# Crystals of space group Immm that contain nitrogen: search for a set effective hole mass

The target was an effective hole mass of 0.351 mₑ, within 0.010 mₑ, among 13 crystals of space group Immm that contain nitrogen. Each candidate was calculated separately with r2SCAN in VASP.

The minimum direct gap of each candidate was known from earlier calculations and is listed in the table below.

| candidate | minimum direct gap (eV) |
|---|---|
| Y2AlN3 | 1.6 |
| Y2ScN3 | 1.0 |
| YSc4N5 | 0.9 |
| Sc2GaN3 | 2.1 |
| Al2GaN3 | 3.6 |
| Hf2TeN2 | 1.2 |
| ScIn2N3 | 1.7 |
| YSc2N3 | 1.0 |
| Sc4InN5 | 1.2 |
| Sc4AlN5 | 1.2 |
| AlIn2N3 | 1.7 |
| Y2Sc2InN5 | 1.1 |
| Sc2AlN3 | 2.0 |

The choice of candidates followed earlier results for crystals of space group Immm that contain nitrogen, in which a larger minimum direct gap mostly came with a larger effective hole mass.

Al2GaN3 was calculated first and gave 0.718 mₑ. A result that high called for a smaller minimum direct gap. The next candidate, Hf2TeN2, with a minimum direct gap of 1.2 eV, gave 0.668 mₑ. This was too high, so a crystal with a smaller minimum direct gap came next: Y2ScN3, with 1.0 eV. It gave 0.380 mₑ. Since the value was above the target, the search moved to a smaller minimum direct gap with YSc4N5, at 0.9 eV, which gave 0.358 mₑ. With this result, the crystal that had been sought was found after four runs.